At which strain along [010] under uniaxial stress does the transverse strain of Zr3Hf2VN6 (C2) reach -0.8 %, within 0.1 %? Calculations with r2SCAN in the unnamed code are used to find it. No settings other than -3, -1.5, +1.5 and +3 % can be run.

The first run, at -1.5 %, gives 0.4 %. The current value is too high. Since a crystal that is stretched in one direction usually shrinks across it, the next run uses +1.5 %, which gives -0.4 %.

From the last two runs, a linear estimate gives roughly +3.0 %. The closest setting that can be used is +3 %. It yields -0.8 %. This matches the target within tolerance. Three runs in total.